A wanted density for TiMo2SnSe8 (C2/m) by adjusting the strain along [001] under uniaxial stress

The question is which strain along [001] under uniaxial stress gives TiMo2SnSe8 (C2/m) a density of 6.185 g/cm³, with a tolerance of 0.005 g/cm³. PBEsol calculations in the unnamed plane-wave code settle it. The available settings are -3, -2, -1 and 0 %. No other setting can be run.

At 0 %, the first calculation gives 6.153 g/cm³. It is known that stretching a crystal usually lowers its density. Because the current value is too low, the next run used -2 % and obtained 6.222 g/cm³. Drawing a straight line through the last two results puts the target near -0.9 %. The run at -1 %, the nearest setting, gives 6.188 g/cm³. That result is within the tolerance, and the search stops after three runs.